## Searching among crystals of space group F-43m for a given shear modulus

We look for a shear modulus of 48.47 GPa, within 3.00 GPa, among 14 crystals of space group F-43m. The candidates are calculated one after the other with MACE-MPA-0, run in MACE. Before we begin, it helps to see what is known. Earlier calculations give the following volumes per atom for the candidates.

| candidate | volume per atom (Å³) |
|---|---|
| CaMgCr4O8 | 11.556 |
| MgTi4CdO8 | 11.695 |
| Sc2InPd | 19.543 |
| MnCoIrGe | 13.205 |
| Mg4TiSnO8 | 11.253 |
| MnAlCoSi | 11.177 |
| BaTaAlPbO6 | 12.806 |
| NaLiMn4S8 | 18.355 |
| MgZn4O8 | 12.276 |
| MnAgPtPb | 18.565 |
| TiTaRu4 | 15.411 |
| Al4FeHgSe8 | 22.581 |
| Mg4SiGeO8 | 10.145 |
| TaRuWMo | 15.890 |

In earlier results for crystals of space group F-43m, crystals with a larger volume per atom mostly show a lower shear modulus. The choice of candidate follows this trend.

Our first calculation is for MnAgPtPb. The shear modulus is 10.04 GPa. The result falls short of the target. So we look for a smaller volume per atom and take MnCoIrGe, with 13.205 Å³. Its result is 47.40 GPa. We are now within the tolerance, so this is the crystal the search was meant to find.